Adjusting pressure to reach a target lattice parameter b in HC2 (P2_1/c)

For HC2 (P2_1/c), the pressure is varied until the lattice parameter b comes to 4.3990 Å within 0.0200 Å, with each run calculated by HSE06+D3 in VASP 6.6.1. For now, the runs are limited to the settings 0, 2, 4 and 6 GPa.

A first run at 0 GPa comes out at 4.7622 Å. Our value at this stage is too high, and pressure usually shortens the lattice parameters. The next setting is therefore 2 GPa, with a result of 4.5613 Å. Using a straight line through the two latest results gives about 3.6 GPa, and the run at 4 GPa, the nearest setting, gives 4.4662 Å. Next, 6 GPa is chosen as the setting nearest to 5.4 GPa, where a straight line through the last two runs meets the target. It gives 4.4047 Å. This lies within the tolerance, so the search ends here.

Below, the runs described in this report are given in the order in which they were performed.

| pressure (GPa) | b (Å) |
|---|---|
| 0 | 4.7622 |
| 2 | 4.5613 |
| 4 | 4.4662 |
| 6 | 4.4047 |